The aim here is to find the share of Mg replaced by Cd at which MgZnO2 (R3m) has a volume per atom of 12.393 Å³, within 0.100 Å³. The calculations use SevenNet-l3i5 in SevenNet. Runs exist for 0, 33.3, 66.7 and 100 % and for no other settings.

The search begins at 33.3 %, with a result of 13.025 Å³.
Too high so far. To see which way the value moves, we add a run at 0 %, which gives 12.332 Å³.
That counts as a match for the target, and the search ends here after two runs.
By interpolation between runs, the setting for exactly 12.393 Å³ is about 2.9 %.